The question here is simple: which share of S replaced by Se gives HfS2 (single layer) a band gap of 0.686 eV, to within 0.090 eV? We answer it step by step with PBEsol calculations in CP2K. You cannot pick any setting you like, though. A run can be carried out at 0, 12.5, 62.5, 75 and 100 % only.

A first run at 12.5 % returns 0.981 eV.

That is too high, and a single run cannot tell us which way to go, so we make a second run at 75 %. It gives 0.504 eV.

A straight line through the last two runs reaches the target at about 51 %. The nearest setting available is 62.5 %, which gives 0.513 eV.

Between the neighbouring settings 12.5 % and 62.5 %, the result passes the target of 0.686 eV, yet neither lands within the tolerance. The search therefore ends without a match. The nearest result is 0.513 eV, for 62.5 %, and interpolating in a straight line puts the target at about 44 %.